# Choice of biaxial strain in the (001) plane to reach a specified strain normal to the plane for Sn2PClO4 (Ama2)

This section determines, by PBEsol calculations in VASP, the biaxial strain in the (001) plane that brings the strain normal to the plane of Sn2PClO4 (Ama2) to 0.5 % with a tolerance of 0.1 %. Runs may be carried out at -1.6, -0.8, +0.8 and +1.6 %, and at no other settings.

The first run, at +0.8 %, gives -0.5 %.

It is known that a crystal that is stretched in a plane usually gets thinner across it. With the present value too low, the search therefore moves to -0.8 %, which returns 0.5 %.

The result is within tolerance, which concludes the search.